The following question is considered: at which pressure is a mean nearest-neighbour distance of 2.430 Å obtained for Cu3Ir (Cmmm), within 0.003 Å? It is answered by calculations with r2SCAN in VASP. The settings open to calculation are restricted to 0, 4, 8 and 12 GPa.

The search is begun at 4 GPa, where 2.463 Å is obtained. The value obtained so far is too high. Since pressure usually brings the atoms closer together, the next run is made at 8 GPa, which gives 2.445 Å.

From a straight line through the two most recent results, the target is expected at about 11.3 GPa. At 12 GPa, the closest setting available, 2.429 Å is obtained. The deviation from the target of 2.430 Å is within the tolerance, so the search stops here, after three runs in all.